Using EAM in LAMMPS 22 Jul 2025, we look for the biaxial strain in the (001) plane that gives Cu2Ag3Au3 (P-4m2) a density of 13.573 g/cm³, within 0.020 g/cm³. Calculations are available only at the following settings: -3, -1.5, 0, +1.5 and +3 %.

The first run, at -1.5 %, gives 13.855 g/cm³. The value so far is too high. Since stretching a crystal usually lowers its density, the next setting lies on the side that corrects this, and it is +1.5 %. It gives 13.641 g/cm³.

A linear estimate from the last two runs places the target near +2.5 %. We take the nearest available setting, +3 %, and obtain 13.563 g/cm³. That is within the tolerance, and the search stops here.